Which of these 9 crystals of space group I4_1/amd comes to a lattice parameter a of 6.04 Å, within 0.06 Å? Each is calculated in turn with WC using GPAW 26.7.0.

For every candidate, the mean atomic mass is known in advance:

| candidate | mean atomic mass (u) |
|---|---|
| SrCu2O2 | 49.34 |
| HfO2 | 70.16 |
| Sb | 121.76 |
| SnO2 | 50.24 |
| Cu2PbO2 | 73.26 |
| ZrO2 | 41.07 |
| LiSbS2 | 48.21 |
| LiInO2 | 38.44 |
| TiO2 | 26.62 |

The choice of candidate follows a pattern seen earlier for crystals of space group I4_1/amd. Where the mean atomic mass is higher, the lattice parameter a is mostly larger as well. For Cu2PbO2, calculated first, the result is 5.44 Å. The result is below the target. We turn to Sb, whose mean atomic mass is higher at 121.76 u, and obtain 6.00 Å. Sb meets the target with 6.00 Å, after two runs.